**Shear strain between [001] and [100] as a control parameter for the mean nearest-neighbour distance of GaIn2As3 (Imm2)**

At which shear strain between [001] and [100] does the mean nearest-neighbour distance of GaIn2As3 (Imm2) reach 2.521 Å, within 0.001 Å? This section answers the question with AM05 calculations in VASP. Calculations are available only at 0, +2.25, +4.5 and +6.75 %.

At +6.75 %, the starting point, the value is 2.506 Å. A value that is too low at the extreme setting of the range leaves only one direction open. The search continued with +2.25 % and obtained 2.516 Å. A linear estimate from the last two runs places the target near 0.0 %. The closest setting that can be used is 0 %, and it yields 2.521 Å. With this result inside the tolerance, the search is complete.

For reference, the runs described above are listed below in the sequence in which they were made.

| strain (%) | mean nearest-neighbour distance (Å) |
|---|---|
| 6.75 | 2.506 |
| 2.25 | 2.516 |
| 0 | 2.521 |